## Matching a set shear modulus: survey of crystals of space group Amm2 that contain copper

This memo sets out a search among 14 crystals of space group Amm2 that contain copper for a shear modulus of 41.9 GPa within 2.0 GPa, calculating one candidate at a time with PET-OMAD-S in UPET.

Values of volume per atom from earlier calculations are available for all candidates and are given here.

| candidate | volume per atom (Å³) |
|---|---|
| Sc3CuAu2Si3 | 16.31 |
| Cu3Au3Bi2 | 18.19 |
| TaCuTe3 | 24.01 |
| ZrTiCu2 | 15.41 |
| Cu3AgPt2 | 13.52 |
| Sc3Cu2AuSi3 | 15.68 |
| In2Cu3Au3 | 16.08 |
| KNaY4Cu2S8 | 21.43 |
| Y3Mg3CuAg2 | 21.94 |
| TaCuSe3 | 19.78 |
| TiNbCu4 | 13.19 |
| CdCu2SnTeSe3 | 25.33 |
| Cu8SbAs3 | 14.26 |
| Cu5AuSn2 | 14.74 |

Past results for crystals of space group Amm2 that contain copper suggest that a larger volume per atom mostly means a lower shear modulus, and this is used to guide the search.

Starting with In2Cu3Au3, the shear modulus comes out at 23.5 GPa.

The value falls short of the target. We therefore moved to TiNbCu4, whose volume per atom is smaller at 13.19 Å³, and obtained 40.9 GPa.

This crystal fits the target, and the search stops here.